Which of 13 crystals of space group F-43m has a mean nearest-neighbour distance of 2.05 Å, within 0.04 Å? The mean nearest-neighbour distance is calculated for one candidate at a time with PBE in VASP 6.6.1.

The following table lists the known mean atomic mass of every candidate.

| candidate | mean atomic mass (u) |
|---|---|
| SrCaHfTiO6 | 45.0 |
| KSrTiBiO6 | 48.0 |
| Cr4AlCuS8 | 39.6 |
| CsLaTaFeO6 | 60.5 |
| CaAu5 | 170.8 |
| SrBIF4 | 43.0 |
| Sc4ZnCdO8 | 34.7 |
| K2InTl | 99.3 |
| MnZnCo4S8 | 43.8 |
| InNiCuPd | 85.9 |
| MnFeCoSi | 49.5 |
| TiAlWMo | 88.7 |
| TiCrCo4 | 55.9 |

Earlier results for crystals of space group F-43m show that those with a higher mean atomic mass mostly also have a larger mean nearest-neighbour distance. This guides the choice of candidates.

First comes SrBIF4, whose mean nearest-neighbour distance comes out as 1.97 Å. This is too low, so a crystal with a higher mean atomic mass comes next: MnFeCoSi, whose mean atomic mass is 49.5 u. It gives 2.42 Å. Too high. Moving to a lower mean atomic mass, the next choice is MnZnCo4S8 (43.8 u), which yields 2.28 Å. Search outcome: the results so far and the rule guiding the search indicate that the wanted crystal should have a mean atomic mass between 43.0 u and 43.8 u. None of the untried candidates falls in that range. The closest value found was that of SrBIF4, at 1.97 Å, after three runs.